**Effective hole mass of Li2TaNbO6 (R3) as a function of biaxial strain in the (0001) plane**

At which biaxial strain in the (0001) plane does the effective hole mass of Li2TaNbO6 (R3) come to 1.952 mₑ, within 0.010 mₑ? Calculations with PBEsol, performed in GPAW, are used to answer this. The geometries were taken from an earlier relaxation with PBE. Calculations are available only at the following settings: -2, -1, 0 and +1 %.

An initial run is made at 0 % and gives 1.908 mₑ. This is below the target. As a single run does not show in which direction to move, a second run is made at -1 %. It gives 1.843 mₑ. A straight line through the last two runs reaches the target at about +0.7 %. The nearest available setting is +1 %, which gives 1.957 mₑ. The result agrees with the target of 1.952 mₑ within the tolerance, so no further runs are needed.